Here I determine the thickness of a film with (100) faces at which Pt2Si (I4/mmm) reaches a work function of 5.273 eV, within 0.004 eV, by calculation with PBE in CP2K. I can only carry out calculations at 6, 7.9, 9.9 and 11.9 Å and at no other setting.

My first calculation is at 9.9 Å, and the result is 5.265 eV. Too low. I need a second run to see which way to move, and at 7.9 Å I obtain 5.262 eV. Wrong direction. I switch to the other side, at 11.9 Å, and find 5.275 eV. That is close enough to the target of 5.273 eV, and I stop.